The 8 candidates are crystals that contain strontium, and the aim is a minimum direct gap of 3.910 eV within 0.100 eV. Calculations use HSE06 in the unnamed plane-wave code, one candidate per run. Earlier calculations give the following values of formation energy for the candidates.

```
candidate,structure,formation energy (eV/atom)
Ba2SrCaLi4Bi4,C2/m,-0.97
Sr6SiGeO2,P4/mmm,-1.40
Sr5TeSe4,I4/m,-2.19
BaSrGe2O6,Fm-3m,-2.19
Sr3SiO,Pnma,-1.36
SrMgO2,P4/mmm,-2.39
BaSrZr2O6,Imm2,-3.41
Sr3Al2O6,I4/mmm,-2.98
```

Previous results for crystals that contain strontium indicate that a higher formation energy mostly comes with a smaller minimum direct gap. Candidates were chosen with this in mind.

The search starts with Sr5TeSe4, for which a minimum direct gap of 3.260 eV is obtained. Too low. Next comes SrMgO2, whose formation energy is lower (-2.39 eV/atom). Result: 3.534 eV. To bring the result up, Sr3Al2O6 is calculated next, with a lower formation energy of -2.98 eV/atom. It gives 3.894 eV. This crystal is the one sought, and the search ends.